This search determines the share of Zn replaced by Ni that gives ZnPt (P4/mmm) a volume per atom of 13.40 Å³ within 0.06 Å³. Each run is a PBE calculation in VASP. No runs can be made at settings other than 0, 33.3, 66.7 and 100 %.

Starting at 66.7 %, the result is 13.79 Å³.

The result lies above the target. With only one run the trend is unknown, so 33.3 % is tried next and gives 14.20 Å³.

From a straight line through the two latest points, the target lies at about 98 %. At 100 %, the nearest setting, the result is 13.39 Å³.

This meets the target within the tolerance. The search ends after three runs.